This search fixes the biaxial strain in the (0001) plane for which GeSb2Te2Se2 (R3m) reaches a volume per atom of 28.698 Å³, give or take 0.040 Å³. Calculations: rev-vdW-DF2, VASP. The setup allows runs at -1.6, -0.8, 0, +0.8 and +1.6 % and at no other settings.

First run at -1.6 %: 28.087 Å³. The value so far is too low. Since stretching a crystal usually gives it more volume, the next run moves to 0 %, which gives 28.482 Å³. A straight line through the last two runs reaches the target at about +0.87 %. The nearest available setting is +0.8 %, and it gives 28.679 Å³. Done after three runs: +0.8 % yields 28.679 Å³, close enough to 28.698 Å³.